This search aims to find the share of O replaced by S at which ZnO (rock salt) attains a density of 5.8 g/cm³, to within 0.1 g/cm³, using PBEsol calculations in Quantum ESPRESSO. Only the settings 0, 25, 50, 75 and 100 % were available for the calculations, and any answer must be drawn from them.

A first calculation at 25 % gives 6.3 g/cm³. This is too high, and a single run does not show which way to go, so a second run is made at 0 %. It gives 7.0 g/cm³. Drawing a straight line through the last two results places the target near 43 %. The run at 50 %, the nearest possible setting, gives 5.8 g/cm³. The value is therefore acceptable, and the search concludes after three runs in total.